The minimum direct gap of Ga2S3 (Cc) is to be brought to 3.128 eV (tolerance 0.020 eV) by varying the pressure. Each run uses HSE06 in the unnamed code. Geometries come from an earlier relaxation with r2SCAN. Only the following settings are open for runs: 0, 2, 4 and 8 GPa.

Run 1, at 0 GPa, gives 2.953 eV. The starting setting was the end of the available range, and its value was too low. The search can move in one direction only. Next: 4 GPa, giving 3.141 eV. That meets the target 3.128 eV within tolerance. Search stopped after two runs. By interpolation between the runs, the exact value 3.128 eV corresponds to about 3.72 GPa.